## Which strain along [1-100] under uniaxial stress yields the wanted volume per atom in GaBAsP (R3m)

At what strain along [1-100] under uniaxial stress does the volume per atom of GaBAsP (R3m) reach 16.98 Å³, within 0.01 Å³? Calculations with r2SCAN+rVV10 in VASP answer this. Runs are possible only at -0.75, 0, +0.75 and +1.5 %.

Start at 0 %. This gives 16.82 Å³. The value so far is too low. Since stretching a crystal usually gives it more volume, the next setting is +1.5 %. It gives 16.98 Å³. That is within the tolerance, so no further run is needed. Total: two runs.